At what thickness of a film with (100) faces does the minimum direct gap of Li3PSe2S2 (P-42_1m) come to 1.91 eV, within 0.02 eV? To find out, we ran LDA calculations in SIESTA 5.4.2 at several settings. Structure relaxation was done separately with PBE before the calculations shown here. The settings open to us are 6.2, 9.2, 12.3 and 15.4 Å, and no runs are possible in between.

The search begins at 12.3 Å, where the value is 1.97 eV.

The value is too high, and one run cannot show which direction helps, so we add a run at 9.2 Å, giving 2.05 eV.

Since the last step took us further from the target, the next run is at 15.4 Å, on the opposite side, and gives 1.92 eV.

This meets the tolerance, and the search is finished.